Ti3TaAl8 (Cm): setting the lattice parameter b by changing the share of Ti replaced by Nb

For Ti3TaAl8 (Cm), the share of Ti replaced by Nb is changed until the lattice parameter b is 7.9703 Å, within 0.0040 Å. All runs are done with PBEsol in CP2K 2026.2. Only the values 0, 33.3, 66.7 and 100 % can be sampled in the calculations.

At 66.7 %, the first run gives 7.9207 Å. The value is too low. A second run, at 33.3 %, is needed to see which way to go. It gives 7.9600 Å. The step went the right way. Going further, to 0 %, gives 7.9704 Å. The value is within the tolerance. No further runs are needed. The search took three runs. By interpolation, the value would be exactly 7.9703 Å at about 0.3 %.

The table below lists all runs in the order in which they were made.

```
share replaced (%),b (Å)
66.7,7.9207
33.3,7.9600
0,7.9704
```